**Selection among crystals of three elements by minimum direct gap**

Problem: from 11 crystals of three elements, find a crystal with a minimum direct gap of 4.164 eV (tolerance 0.200 eV). The minimum direct gap is computed with optB86b-vdW in VASP 6.6.1 for one candidate at a time. Structural relaxation preceded the calculations and was done with PBEsol.

Known mean atomic masses of the candidates:

<table>
<tr><th>candidate</th><th>structure</th><th>mean atomic mass (u)</th></tr>
<tr><td>AlGaO3</td><td>R-3</td><td>29</td></tr>
<tr><td>CdSnP2</td><td>I-42d</td><td>73</td></tr>
<tr><td>MgCd2S3</td><td>P3m1</td><td>58</td></tr>
<tr><td>Pb4Se3S</td><td>P4/mmm</td><td>137</td></tr>
<tr><td>BaTiS4</td><td>C2/c</td><td>52</td></tr>
<tr><td>ScInN2</td><td>I4_1/amd</td><td>47</td></tr>
<tr><td>Ge2TeS</td><td>R3m</td><td>76</td></tr>
<tr><td>Mg5Sn2O7</td><td>C2/m</td><td>34</td></tr>
<tr><td>Zn2TeS</td><td>P-4m2</td><td>73</td></tr>
<tr><td>Rb2SnBr6</td><td>Fm-3m</td><td>85</td></tr>
<tr><td>Mg2TiO4</td><td>P-3m1</td><td>23</td></tr>
</table>

For crystals of three elements, earlier results suggest that a higher mean atomic mass usually comes with a smaller minimum direct gap, so the choice follows that trend. We start with Mg5Sn2O7, which gives 1.378 eV. The last value is too low. Choosing a lower mean atomic mass leads to Mg2TiO4, with a mean atomic mass of 23 u, which gives 4.488 eV. Joining the last two results by a straight line gives a mean atomic mass of about 24 u for the target. Among those left, AlGaO3 is closest, at 29 u, and it gives 4.303 eV. Its result lies within the tolerance, so this is the crystal that was looked for.